**Locating a target density within crystals that contain oxygen**

Target: density of 8.851 g/cm³, tolerance 0.100 g/cm³. Candidates: 16 crystals that contain oxygen. Method: SevenNet-0+D3(BJ). Program: SevenNet. Calculations are made one candidate at a time. The following table gives the mean atomic mass of every candidate, which is available in advance.

```json
[
  {"candidate": "ScTaSi2O8 (I-4m2)", "mean atomic mass (u)": 34.2},
  {"candidate": "Y2ScAlO6 (C2/m)", "mean atomic mass (u)": 34.6},
  {"candidate": "Sr2ZrHfO6 (Amm2)", "mean atomic mass (u)": 54.1},
  {"candidate": "Ta2VSbO10 (Pm)", "mean atomic mass (u)": 49.6},
  {"candidate": "SiO2 (Pbcn)", "mean atomic mass (u)": 20.0},
  {"candidate": "Ti2SiSnO8 (I-4m2)", "mean atomic mass (u)": 30.9},
  {"candidate": "YScTa2O8 (P2)", "mean atomic mass (u)": 52.0},
  {"candidate": "Sc3GaO6 (R3)", "mean atomic mass (u)": 30.1},
  {"candidate": "GeO2 (rutile)", "mean atomic mass (u)": 34.9},
  {"candidate": "AlBiO3 (I4/mcm)", "mean atomic mass (u)": 56.8},
  {"candidate": "Y4HfGe3O14 (R-3m)", "mean atomic mass (u)": 44.4},
  {"candidate": "Zr3HfO8 (P-42m)", "mean atomic mass (u)": 48.3},
  {"candidate": "KCdHCO3 (P-6m2)", "mean atomic mass (u)": 30.4},
  {"candidate": "Zr3HfO8 (P-4m2)", "mean atomic mass (u)": 48.3},
  {"candidate": "LiSbO2 (P3m1)", "mean atomic mass (u)": 40.2},
  {"candidate": "InCuO2 (R-3m)", "mean atomic mass (u)": 52.6}
]
```

For crystals that contain oxygen, earlier results indicate that mean atomic mass and density mostly rise together: a higher mean atomic mass goes with a higher density. This relation is used to select candidates. For Zr3HfO8 (P-4m2), the first crystal calculated, the density comes out as 7.072 g/cm³. Since the value falls short of the target, the search moves to a higher mean atomic mass. AlBiO3, at 56.8 u, gives 8.801 g/cm³. The value lies within the tolerance around the target of 8.851 g/cm³, so this crystal is the one sought.